Which of 8 crystals of space group C2 reaches a band gap of 0.63 eV, within 0.08 eV? Candidates are calculated one after another with PBE in GPAW 26.7.0.

Candidates and their mean atomic mass, known beforehand:

```
candidate,mean atomic mass (u)
SiGe7Sn2C10,44.7
Cu6TeSCl2,61.2
Ti3Al4W9,119.1
NaLiC2,13.5
Si2Se3S,54.2
TeSe,103.3
CdGe2SnO7,44.4
Si11C,26.7
```

In earlier results for crystals of space group C2, the mean atomic mass and the band gap mostly move in opposite directions. A candidate with a higher mean atomic mass is therefore expected to have a smaller band gap.

First run: CdGe2SnO7, giving 1.68 eV.

Cu6TeSCl2 follows, chosen for its higher mean atomic mass of 61.2 u. Result: 0.67 eV.

The target is met within the tolerance, and this crystal ends the search.